A target band gap among crystals that contain indium

Using VASP 6.6.1 and HSE06, the band gap of 16 crystals that contain indium is calculated one candidate at a time until a value of 0.562 eV within 0.100 eV is found. Before these calculations, the structures were relaxed with LDA.

Each candidate is listed below with its known mean atomic mass.

| candidate | mean atomic mass (u) |
|---|---|
| GaIn3P4 (P-43m) | 67 |
| GaInAs2 (P-4m2) | 84 |
| In4PN3 (P-43m) | 67 |
| InGaZnO4 (R3m) | 45 |
| Ba2GaInO4F2 (I4/mmm) | 56 |
| In2SbP (P-4m2) | 96 |
| Sc5InN6 (P-3m1) | 35 |
| AlGaIn4As6 (P3m1) | 84 |
| GaInP2 (P-4m2) | 62 |
| In2CO (P-6m2) | 64 |
| AlInO3 (R3c) | 38 |
| GaInN2 (P-4m2) | 53 |
| LaInO3 (P3m1) | 60 |
| Sc2InN3 (P3m1) | 41 |
| ScAl6Ga3In2P12 (P1) | 42 |
| InBAs2 (R3m) | 69 |

For crystals that contain indium, earlier results indicate that the band gap is mostly smaller where the mean atomic mass is higher. Candidates are chosen accordingly.

For GaInP2, the first candidate, a band gap of 2.007 eV is obtained. With the result too high, GaInAs2 is calculated next, as its mean atomic mass of 84 u is higher. The value obtained is 0.892 eV. From a straight line through the two most recent points, a mean atomic mass of about 91 u is expected to meet the target. Among those left, In2SbP (96 u) is nearest, and its result is 0.539 eV. This is the crystal that was looked for. The search is concluded after three runs.